**A crystal with a given electron affinity among films with (001) faces**

Calculations with PBEsol in Quantum ESPRESSO are run on 14 films with (001) faces, one after the other, until one has an electron affinity of 3.9 eV within 0.2 eV.

Earlier calculations give the mean nearest-neighbour distance for each candidate. These values are listed below.

```
candidate	crystal structure	film	mean nearest-neighbour distance (Å)
Cu2S(001)	P4_32_12	7.8 Å	2.2014
SnS2(001)	Fd-3m	10.4 Å	2.5250
SrWO4(001)	I4_1/a	8.9 Å	1.9142
Ag2CO3(001)	P2_1/m	9.8 Å	1.5649
Sc2SnO5(001)	Cmcm	15.7 Å	2.0010
CsI(001)	–	8 Å, Cs at the surface	3.7504
PbSe(001)	rock salt	12.3 Å	2.8638
YTaO4(001)	P2_1	5.3 Å	2.0218
KCl(001)	rock salt	12.4 Å	3.1011
NaBr(001)	rock salt	8.9 Å	2.9340
PbS(001)	rock salt	5.9 Å	2.6704
TiSiO4(001)	P2/c	4.5 Å	1.7619
TiO2(001)	Pnma	9.0 Å	1.8380
AgReO4(001)	I4_1/a	8.5 Å	1.8594
```

Earlier data on films with (001) faces show a trend. A larger mean nearest-neighbour distance mostly comes with a smaller electron affinity.

A first calculation on NaBr(001) gives 2.1 eV. This is too low. A crystal with a smaller mean nearest-neighbour distance is next: Cu2S(001), with 2.2014 Å. It gives 3.8 eV. This crystal is the one that was looked for.